Target: a mean nearest-neighbour distance of 2.138 Å for ZrTiPb2O6 (P4/mmm), with a tolerance of 0.002 Å. We vary the pressure and calculate each case with MACE-MPA-0 in MACE 0.3.16. The available runs are at 0, 2.5, 5, 7.5 and 10 GPa only.

Starting from 0 GPa, we obtain 2.177 Å. So far the result is too high. The physics helps here: pressure usually brings the atoms closer together. Following that, we run 2.5 GPa and obtain 2.167 Å. The linear estimate from the last two runs is about 9.7 GPa. The nearest setting we can use is 10 GPa: 2.138 Å. The result matches 2.138 Å within the tolerance, which ends the search after three runs.